The question here is at which share of S replaced by Te the lattice parameter a of Cs4SnS4 (P-43m) reaches 6.9290 Å, within 0.0300 Å. Calculations with PBEsol in VASP 6.6.1 are used to answer it. Runs are possible at 0, 25, 50, 75 and 100 % and at no other setting.

At 50 %, the first calculation gives 7.2884 Å. The result is too high. To see which way to move, a second run is made at 25 %, giving 7.1219 Å. The result moved toward the target but did not reach it. Continuing in the same direction, the run at 0 % gives 6.9251 Å. The value falls within the tolerance of the target, which completes the search in three runs.